I want to know at what pressure the mean nearest-neighbour distance of Na5LiS6 (Amm2) comes to 2.4781 Å, within 0.0010 Å, and I determine this from PBE calculations run in VASP 6.6.1. For this check, calculations are possible at 0, 0.5, 1 and 2 GPa only, and I cannot add intermediate settings.

Starting point: 1 GPa, with a result of 2.4750 Å. It is known that pressure usually brings the atoms closer together. The value I have is too low, so I stepped to 0 GPa on the appropriate side and obtained 2.4899 Å. The target lies between the results at 0 GPa and 1 GPa, so I ran 0.5 GPa next. It gives 2.4823 Å. No setting meets the target. The target of 2.4781 Å lies between the results for 0.5 GPa and 1 GPa, which are neighbours, but neither is within tolerance. The closest is 1 GPa with 2.4750 Å. A straight line between the two results reaches 2.4781 Å at about 0.79 GPa.

The complete run log, in order of execution, is as follows.

```
pressure (GPa),mean nearest-neighbour distance (Å)
1,2.4750
0,2.4899
0.5,2.4823
```